The search covers 11 films that contain scandium and seeks a minimum direct gap of 1.91 eV, within 0.09 eV. The minimum direct gap of each candidate is calculated separately with PBEsol in VASP.

Earlier calculations provide the mean nearest-neighbour distance for all candidates. These values are collected below.

| candidate | crystal structure | film | mean nearest-neighbour distance (Å) |
|---|---|---|---|
| ScZnAlO4(11-20) | R3m | 6.5 Å | 1.877 |
| YSc4N5(110) | C2/m | 9.1 Å | 2.091 |
| Sc3Ga2N5(001) | C2/m | 9.8 Å | 2.023 |
| Y2ScGaN4(11-20) | – | 8 Å, Ga at the surface | 2.029 |
| ScInO3(11-20) | P6_3/mmc | 5.1 Å | 2.000 |
| Sc2TeSe2(100) | I-4m2 | 8.2 Å | 2.604 |
| LaScO3(001) | Pnma | 11.3 Å | 2.117 |
| ScNbO4(001) | P2/c | 10.1 Å | 1.918 |
| Sc2SeC(11-20) | R3m | 5.6 Å | 2.205 |
| YSc2In3N6(100) | C2/m | 20.9 Å | 2.264 |
| YSc2AlInN5(010) | Imm2 | 6.9 Å | 2.179 |

Among films that contain scandium, a larger mean nearest-neighbour distance mostly goes with a smaller value of minimum direct gap, according to earlier results. The search makes use of this.

For Y2ScGaN4(11-20), the first candidate, the calculation gives 1.37 eV. Too low a value calls for a smaller mean nearest-neighbour distance, so ScNbO4(001) (1.918 Å) follows. It gives 3.06 eV. The last two results, joined by a straight line, point to a mean nearest-neighbour distance of about 1.994 Å. ScInO3(11-20), with 2.000 Å, is the closest remaining candidate and gives 1.96 eV. With this result the search for a crystal matching 1.91 eV is complete.